Which of the crystals of space group P-6m2 has the wanted Debye temperature?

The task: find, among 9 crystals of space group P-6m2, a crystal whose Debye temperature is 490.09 K, within 10.00 K. Each candidate gets its own MACE-MPA-0 calculation in MACE 0.3.16.

Previous calculations supply the mean nearest-neighbour distance for all candidates, which the table shows.

```
candidate,mean nearest-neighbour distance (Å)
Mn2Co2SiGe,2.38
MgZnO2,2.02
LiInO2,2.12
AlCo2Ni,2.48
Ca3BiAs2P,2.80
CrMoP2,2.38
ScAlBi2O6,2.06
Y2ScAlO6,2.03
LuZrHf2,3.18
```

Among crystals of space group P-6m2, a larger mean nearest-neighbour distance mostly goes with a lower Debye temperature, according to earlier results. This guides our next pick.

We start with Ca3BiAs2P, whose Debye temperature comes out at 182.71 K. Since the value lies below the target, we move to a smaller mean nearest-neighbour distance and take MgZnO2, at 2.02 Å. It yields 486.92 K. With this crystal the search is complete after two runs, since it is the one we are looking for.